Choosing from crystals of three elements on the basis of minimum direct gap

Candidates are drawn from 12 crystals of three elements, and for each in turn the minimum direct gap is calculated with WC in ABINIT 10.8.3. The aim is a value of 2.327 eV, within 0.200 eV. The following table gives, for each candidate, the volume per atom as found in earlier calculations.

| candidate | structure | volume per atom (Å³) |
|---|---|---|
| Cs2PdBr6 | Fm-3m | 33.1 |
| CsPbBr3 | cubic perovskite | 41.1 |
| RbMgF3 | cubic perovskite | 13.5 |
| CdZnS2 | R3m | 21.9 |
| RbGeI3 | cubic perovskite | 40.3 |
| PbTiO3 | Amm2 | 12.4 |
| MgBe2P2 | P-3m1 | 14.1 |
| MgBe2As2 | P-3m1 | 15.7 |
| Rb2PtCl6 | Fm-3m | 28.2 |
| CsPbI3 | cubic perovskite | 49.5 |
| TiIrAs | half-Heusler | 17.0 |
| Ca2MgO3 | P-3m1 | 12.1 |

For crystals of three elements, earlier calculations indicate that the minimum direct gap is mostly smaller where the volume per atom is larger. The selection of candidates follows this trend.

The first calculation, for Rb2PtCl6, yields 1.856 eV. With the result below the target, CdZnS2 follows, having a volume per atom of 21.9 Å³, which is smaller. Its result is 1.223 eV. Contrary to the rule of thumb, CdZnS2 lies further from the target, which shows that the volume per atom is not all that counts. With the result below the target, MgBe2P2 follows, having a volume per atom of 14.1 Å³, which is smaller. Its result is 2.704 eV. The straight line through the two most recent results meets the target at a volume per atom of about 16.1 Å³. Nearest of the rest is MgBe2As2, at 15.7 Å³, with a result of 2.418 eV. As the value meets the target of 2.327 eV within the tolerance, the search ends with this crystal.